**Which of the crystals that contain silicon has the wanted volume per atom**

We want a crystal with a volume per atom of 10.91 Å³, to within 0.40 Å³, from a list of 13 crystals that contain silicon. The calculations, with r2SCAN in the unnamed code, go one candidate at a time.

Each candidate comes with a known mean atomic mass, as listed here.

| candidate | structure | mean atomic mass (u) |
|---|---|---|
| Ti2SiN | P6_3/mmc | 34.46 |
| SiGe2Sn3C2 | Cmm2 | 69.19 |
| Al2SiGeO7 | Cm | 24.24 |
| TiMoSi | Fmmm | 57.30 |
| HfIrSi | P-62m | 132.93 |
| CoNi2Si6 | I4/mmm | 38.31 |
| CoPtIrRuSi8 | Pmm2 | 64.33 |
| Si4Ge3Sn4C5 | Pm | 54.07 |
| Cd3SiS | P3m1 | 79.47 |
| Zr2SiGeO8 | Imm2 | 34.26 |
| NiIr3Si2Ge2 | Fmm2 | 104.60 |
| ZnFe2Co4Si | P4/mmm | 55.11 |
| Al2Ga2SiGeO10 | P1 | 28.38 |

The choice of candidates is guided by what earlier results show for crystals that contain silicon: a higher mean atomic mass usually comes with a larger volume per atom.

For CoPtIrRuSi8, tried first, the volume per atom is 14.51 Å³. Too high, so we move to a lower mean atomic mass. The choice is Zr2SiGeO8, whose mean atomic mass is 34.26 u, and its result is 10.71 Å³. The target of 10.91 Å³ has now been reached closely enough, and this crystal ends the search after two runs.